There are 8 iridium-doped crystals to choose from. We look for one with a change in volume per atom of 0.674 %, within 0.100 %, calculating one candidate at a time with rVV10 in the unnamed plane-wave code.

The distance to the site's neighbours of each candidate has been calculated before. The table that follows reports these results.

```
candidate,crystal structure,defect,mean distance to neighbours (Å)
PtSe2,CdI2 type,"Ir-doped, cell of 54 atoms",2.54
InSe,P-6m2,"Ir-doped, cell of 32 atoms",2.47
Ge2Sb2Te5,P-3m1,"Ir-doped, cell of 36 atoms",2.76
WSe2,P6_3/mmc,"Ir-doped, cell of 24 atoms",2.62
HfS2,CdI2 type,"Ir-doped, cell of 27 atoms",2.48
SnS2,CdI2 type,"Ir-doped, cell of 27 atoms",2.41
MoSe2,P6_3/mmc,"Ir-doped, cell of 24 atoms",2.59
SnSe2,CdI2 type,"Ir-doped, cell of 27 atoms",2.55
```

Earlier results for iridium-doped crystals show that those with a larger distance to the site's neighbours mostly have a larger change in volume per atom. This trend guides the choice of the next candidate.

For Ir-doped InSe, the first candidate, the calculation yields -1.341 %.

This is too low, so a crystal with a larger distance to the site's neighbours comes next. It is Ir-doped WSe2, with a distance to the site's neighbours of 2.62 Å, and it gives 0.688 %.

The tolerance is satisfied. The search ends with this crystal.